### Band gap across sheets that contain gallium: locating a wanted value

This search goes through 9 sheets that contain gallium to find one whose band gap is 1.39 eV, within 0.09 eV. Candidates are run one at a time with LDA in CP2K. Earlier calculations have already provided the mean nearest-neighbour distance of these candidates. They are listed here.

```
candidate              form  mean nearest-neighbour distance (Å)
GaTlSeS            3 layers                                 2.50
NaGaSe2        single layer                                 2.63
GaSBr          single layer                                 2.43
GaAsTeSe2      single layer                                 2.61
AlGa2In3Se3S3  single layer                                 2.46
Ga2TeSeS       single layer                                 2.52
Ga6Te3Se2S     single layer                                 2.46
Ga4Se3S        single layer                                 2.39
AlGa2Se2S      single layer                                 2.36
```

To choose the next candidate, the workflow relies on earlier results for sheets that contain gallium: in these, a larger mean nearest-neighbour distance mostly comes with a smaller band gap.

The first candidate is AlGa2Se2S, and its band gap comes out as 2.21 eV. That is too high, so the next candidate has a larger mean nearest-neighbour distance: GaSBr, with 2.43 Å. It gives 1.35 eV. Since this matches 1.39 eV within the tolerance, the search ends with this crystal.